### Finding the biaxial strain in its plane that gives NiSe (single layer) the film height I want

To find the biaxial strain in its plane at which NiSe (single layer) has a film height of 2.548 Å (within 0.010 Å), I ran a series of revPBE calculations with VASP 6.6.1. Keep in mind that the available settings are limited to 0, +1, +2 and +4 %.

The search begins at 0 %, which gives 2.578 Å. The first run used the setting at the very end of the range, and its result was too high, so the search continued with the settings on the only side left, beginning with +2 %. It gave 2.477 Å. From a straight line through the last two runs, the target should be met at around +0.6 %. The closest setting is +1 %, and it gives 2.527 Å. No available setting hits the target. The neighbouring settings 0 % and +1 % bracket 2.548 Å, yet both miss it by more than the tolerance, with +1 % coming closest at 2.527 Å. Interpolating linearly between them puts the target at roughly +0.6 %.